The mean nearest-neighbour distance of Si3Ge (Fmm2) was to be brought to 2.384 Å, within 0.001 Å, by choice of the strain along [100] under uniaxial stress. The runs used PET-OMat-S in UPET. Runs were possible only at the following settings: -1, 0, +1 and +2 %.

The search began at 0 %, which gave 2.377 Å. The value so far was too low. Since stretching a crystal usually moves its atoms apart, the next run used +2 %, which gave 2.391 Å.

A linear estimate from the last two runs put the target at about +1.0 %. The run was made at +1 %, the nearest available, and gave 2.384 Å. The result fell within the tolerance, and no further runs were needed.